Our target is a maximum zone-centre phonon frequency without LO shift of 720.9 cm⁻¹, within 20.0 cm⁻¹, among 15 crystals of space group P-4m2. Candidates are calculated one at a time with PBEsol in SIESTA 5.4.2. Each candidate's mean nearest-neighbour distance is already available from earlier calculations, and we list these values here.

```
candidate,mean nearest-neighbour distance (Å)
Si3C,2.0581
TaSiC2,1.9714
Si3Sn,2.4410
SiGe2Pb,2.5263
Pb2TeSe,3.0030
AgInTe2,2.7765
HfSiGe2,2.4756
Si3Ge,2.3771
CaZnO2,2.0665
Bi2SeCl2O,2.8301
CsTiCuN2,2.2188
Si3Pb,2.4629
Al2AsP,2.4112
ZnCdTe2,2.6778
Pt2NCl,2.1265
```

For crystals of space group P-4m2, earlier results indicate that the maximum zone-centre phonon frequency without LO shift is mostly lower where the mean nearest-neighbour distance is larger. We rely on this when choosing candidates.

Calculating CaZnO2 first, we find a maximum zone-centre phonon frequency without LO shift of 498.6 cm⁻¹.

The value lies below the target, so we move to TaSiC2, whose smaller mean nearest-neighbour distance of 1.9714 Å should help. It gives 733.6 cm⁻¹.

The result falls within the tolerance, so this is the crystal the search was after.